To find at which pressure the density of TaVSi2 (Pmmm) comes to 9.07 g/cm³, within 0.04 g/cm³, we ran calculations with LDA in VASP 6.6.1. The available settings are limited to 0, 5, 10 and 20 GPa, and no runs are possible between or beyond them.

The search begins at 0 GPa. The result is 8.63 g/cm³. The value so far is too low. Since pressure raises the density, the next run moves to 5 GPa, which gives 8.85 g/cm³. A straight line through the last two runs reaches the target at about 10.0 GPa. The nearest available setting is 10 GPa, which gives 9.06 g/cm³. This is within the tolerance, so the search ends here after three runs.

All of the runs described above appear in the table below, listed in order of execution.

| pressure (GPa) | density (g/cm³) |
|---|---|
| 0 | 8.63 |
| 5 | 8.85 |
| 10 | 9.06 |